Using the unnamed code with r2SCAN+rVV10, the workflow calculates the density of 17 crystals of the Cu3Au type one by one until it finds a value of 13.1 g/cm³, within 0.5 g/cm³. Already known for every candidate, the mean atomic mass is given in the following table.

| candidate | mean atomic mass (u) |
|---|---|
| Ni3Si | 51.04 |
| NbIr3 | 167.39 |
| Fe3Pt | 90.65 |
| Cd3Pd | 110.91 |
| Mg3Sc | 29.47 |
| GaNi3 | 61.45 |
| Co3Pt | 92.97 |
| Fe3Pd | 68.49 |
| Cu3Pd | 74.26 |
| AgAu3 | 174.69 |
| FeCo3 | 58.16 |
| AuPd3 | 129.06 |
| Ni3Pt | 92.79 |
| Li3Pd | 31.81 |
| PdRu3 | 102.41 |
| LuMg3 | 61.97 |
| TmMg3 | 60.46 |

For crystals of the Cu3Au type, a higher mean atomic mass has mostly been found together with a higher density in earlier results. The search uses this to decide which candidate to calculate next.

The search starts with Cu3Pd, and the calculation gives 10.1 g/cm³. This is too low, so the next candidate should have a higher mean atomic mass. The choice is Co3Pt, whose mean atomic mass is 92.97 u, and it gives 12.8 g/cm³. This crystal satisfies the target within the tolerance, which ends the search after two runs.